Setting the band gap of Ga4C3 (R-3m) by biaxial strain in the (0001) plane

Calculations with mBJ in VASP 6.6.1 determine at which biaxial strain in the (0001) plane the band gap of Ga4C3 (R-3m) reaches 1.05 eV, to within 0.01 eV. The geometries used here were relaxed with HSE06 in an earlier step. Calculations are available only at -1.6, -0.8, 0, +0.8 and +1.6 %.

The search starts at 0 %, which gives 1.01 eV. Below the target, and with one run the way to go is unclear. The run at +0.8 % gives 1.05 eV. This is within the tolerance, so the search ends.